For AlN (wurtzite), the question is which strain along [0001] under uniaxial stress brings the uniaxial stress to 6.536 GPa, within 0.600 GPa. This is answered by calculations with PBEsol in VASP. Runs are limited to -2, -1, +1 and +2 %, and no intermediate settings are available.

At +1 %, the starting point, the result is 3.182 GPa.

So far the value is too low. It is known that more stretching needs more tensile stress. The search therefore moves to +2 %, which gives 6.473 GPa.

With this, the target of 6.536 GPa is met within the tolerance, and the search stops here.